For WS2 (single layer), the question is which biaxial strain in its plane gives a mean nearest-neighbour distance of 2.4245 Å within 0.0010 Å. It is answered with GFN1-xTB calculations, run in tblite 0.8.0. Only the settings -2, -1, 0, +1 and +2 % are available for runs.

The first run, at 0 %, gives 2.4173 Å.
It is known that stretching a crystal usually moves its atoms apart. As the value obtained so far is too low, the search moves to +1 %, and the result there is 2.4242 Å.
This is within the tolerance of the target, so the search ends after two runs.